### Search among films with (11-20) faces for a specified ionisation energy

Among 8 films with (11-20) faces, a crystal with an ionisation energy of 5.16 eV (tolerance 0.08 eV) is sought. Candidates are calculated one after the other with vdW-DF-cx using SIESTA. Values of the band gap are available for all candidates from earlier calculations. They are set out in the following table.

| candidate | crystal structure | film | band gap (eV) |
|---|---|---|---|
| InCuO2(11-20) | R3m | 3.5 Å | 0.64 |
| LiAgCl2(11-20) | R3m | 8.0 Å | 2.99 |
| GaInTe2(11-20) | R-3m | 4.3 Å | 0.66 |
| LiCl(11-20) | wurtzite | 5.9 Å | 5.98 |
| InGaZnO4(11-20) | R3m | 6.6 Å | 1.56 |
| KCaCO3F(11-20) | P-6m2 | 12.9 Å | 4.35 |
| Al2CuAgO4(11-20) | P-6m2 | 7.3 Å | 1.11 |
| SrCd2SbP(11-20) | P3m1 | 9.0 Å | 0.57 |

In earlier results for films with (11-20) faces, the band gap and the ionisation energy mostly rise together: a larger band gap is accompanied by a higher ionisation energy. The choice of candidates follows this trend.

For GaInTe2(11-20), the first candidate, an ionisation energy of 5.34 eV is calculated.

Since the result is too high, a smaller band gap is required. The candidate SrCd2SbP(11-20) (0.57 eV) gives 3.95 eV.

As the value lies below the target, InCuO2(11-20) is selected, having a larger band gap of 0.64 eV. It gives 5.13 eV.

The search is ended here, since this crystal is the one sought. It was found after three runs.